For SiH (P-3m1), the biaxial strain in the (0001) plane is varied until the minimum optical phonon frequency reaches 384.55 cm⁻¹, within 1.00 cm⁻¹. Each value comes from rev-vdW-DF2 in VASP. Only the settings -3, -2, -1 and 0 % are available for runs.

Starting at −1 %, the result is 391.02 cm⁻¹. The result lies above the target. To find the direction, a second run at −3 % follows, giving 406.64 cm⁻¹.

From a linear estimate the target lies at about −0.2 %. Running at the nearest setting, 0 %, yields 384.22 cm⁻¹. With this result inside the tolerance, the search is complete.